# Biaxial strain in the (0001) plane as a means of setting the density of Al4C3 (R-3m)

This section determines the biaxial strain in the (0001) plane at which Al4C3 (R-3m) attains a density of 2.88 g/cm³, within 0.01 g/cm³, using CHGNet 0.3.0 calculations carried out in the chgnet package. Calculations are available at -3, -1.5, 0, +1.5 and +3 % and at no other settings.

The search opens with a run at 0 %, which gives 2.93 g/cm³. With the current result too high, the next step follows from the fact that stretching a crystal usually lowers its density. That step is +3 %, and its value is 2.82 g/cm³.

The linear estimate from the last two runs is about +1.4 %, and the nearest available setting, +1.5 %, yields 2.87 g/cm³. That is close enough to the target of 2.88 g/cm³, so no further run is needed.